### Dependence of the longitudinal speed of sound of ZrN (rock salt) on share of Zr replaced by Hf

A series of r2SCAN calculations with VASP 6.6.1 was used to identify the share of Zr replaced by Hf at which the longitudinal speed of sound of ZrN (rock salt) comes to 8.07 km/s, within 0.10 km/s. Calculations are available only at the following settings: 0, 25, 50, 75 and 100 %.

The first run, at 25 %, gives 7.43 km/s. As the result lies below the target and a single run does not indicate which way to proceed, we tried 75 %, which gives 6.46 km/s. Since the last step increased the deviation, we turned to the other side, at 0 %, which gives 8.12 km/s. With the target of 8.07 km/s reproduced within the tolerance, the search is complete.

The table below summarizes all runs described above, in chronological order.

\begin{tabular}{lr}
\hline
share replaced (\%) & longitudinal speed of sound (km/s) \\
\hline
25 & 7.43 \\
75 & 6.46 \\
0 & 8.12 \\
\hline
\end{tabular}